Finding the strain along [110] under uniaxial stress that gives SiC (zinc blende) a chosen isotopically pure lattice thermal conductivity at 300 K

At which strain along [110] under uniaxial stress does the isotopically pure lattice thermal conductivity at 300 K of SiC (zinc blende) reach 500.4 W/(m K), within 6.0 W/(m K)? This is answered by calculations with PET-MAD-S 1.6 in UPET 0.3.1. The possible settings for a run are limited to -2.4, -1.2, 0, +1.2 and +2.4 %, so the answer has to be found among these values.

Run 1 is made at 0 %. It gives 530.0 W/(m K). The value is too high so far. To learn how it responds, the next run is at -1.2 %, giving 560.6 W/(m K). Assuming a straight-line dependence through the last two runs, the target would be met at about +1.2 %. At +1.2 %, the nearest available setting, the result is 513.7 W/(m K). A linear estimate from the last two points puts the target near +1.9 %, so the run is made at +2.4 %, the closest setting available, and gives 484.7 W/(m K). The search ends without a match. Between +1.2 % and +2.4 % there is no further setting, and the target of 500.4 W/(m K) lies between their results. Neither is close enough. The nearer result belongs to +1.2 %, namely 513.7 W/(m K). Interpolating linearly, the target would be reached at about +1.8 %.